The question here is which shear strain between [1-100] and [0001] gives MgCdC2O6 (R-3) a minimum direct gap of 6.786 eV, to within 0.005 eV. Calculations with GLLB-SC, run in GPAW 26.7.0, are used to answer it. Before these calculations, the crystal structures had been relaxed with PBE. We can perform runs at 0, +1.8, +3.6 and +5.4 %, but at no other settings.

The first run, at 0 %, gives 6.880 eV. The value obtained at the extreme setting used first is too high. This leaves only the settings on one side to be examined, beginning with +1.8 %, for which the calculation gives 6.847 eV.

The last two runs, joined by a straight line, point to roughly +5.1 %. The closest setting that can be used is +5.4 %, and it yields 6.785 eV. The deviation from the target is now within the tolerance. The search therefore ends after three runs.